The aim is to find the strain along [0001] under uniaxial stress at which Si3Sn (R3m) has a density of 3.650 g/cm³, within 0.006 g/cm³. The runs were made with PBEsol in the unnamed plane-wave code. The choice is limited to -3, -1.5, 0, +1.5 and +3 %, since these are the only settings at which runs can be made.

At 0 %, the first run yields 3.613 g/cm³.
Here the value is too low, and stretching a crystal usually lowers its density. This points to -3 % as the next setting, which yields 3.677 g/cm³.
Following a straight line through the last two runs, the target lies near -1.7 %. The next run uses -1.5 %, the nearest setting, and gives 3.646 g/cm³.
The result lies within the tolerance, and the search stops here.